Suppose we want a crystal with a mean nearest-neighbour distance of 2.0838 Å, give or take 0.0300 Å, among 15 crystals that contain zirconium. We calculate the mean nearest-neighbour distance of the candidates one by one with AM05, using VASP. For each candidate we already know the mean atomic mass, as the following table shows.

| candidate | mean atomic mass (u) |
|---|---|
| BaNaZrBiO6 (F-43m) | 55.7 |
| ZrSiC2 (P6_3mc) | 35.8 |
| ZrVC2 (R-3m) | 41.5 |
| Ba2ZrHfO6 (P4/mmm) | 64.0 |
| ZrTiPb2O6 (P4mm) | 64.9 |
| Zr2HfTiO8 (P-1) | 44.7 |
| ZrSiO4 (F-43m) | 30.6 |
| ZrAgIr4 (F-43m) | 161.3 |
| Ba2ZrSnO6 (P4/mmm) | 58.1 |
| Zr3N (R-3c) | 71.9 |
| ZrC (P6_3mc) | 51.6 |
| Ba2ZrGeO6 (P4/mmm) | 53.5 |
| ZrSi2 (Fddd) | 49.1 |
| SrZrO3 (cubic perovskite) | 45.4 |
| Ba2ZrHfO6 (Fm-3m) | 64.0 |

Our choice was guided by earlier results for crystals that contain zirconium, which show that those with a higher mean atomic mass mostly also have a larger mean nearest-neighbour distance.

The first candidate is Zr3N, and its mean nearest-neighbour distance comes out as 2.2441 Å. That is too high. The next candidate should have a lower mean atomic mass, so we choose ZrC, with 51.6 u, and obtain 2.1789 Å. Since we are above the target, we look for a lower mean atomic mass. For ZrVC2 it is 41.5 u, and the result is 2.1612 Å. This is too high, so we next take a crystal with a lower mean atomic mass: ZrSiO4, whose mean atomic mass is 30.6 u. It gives 1.6825 Å. A linear estimate from the last two results points to a mean atomic mass of roughly 39.7 u. Among the crystals not yet calculated, ZrSiC2 is nearest at 35.8 u, and we obtain 1.9498 Å. In all, five runs were made. Read together with the rule behind the search, their results put the mean atomic mass of the wanted crystal between 35.8 u and 41.5 u. No remaining candidate has a mean atomic mass in that range, so the search ends without a result. The closest was ZrVC2, at 2.1612 Å.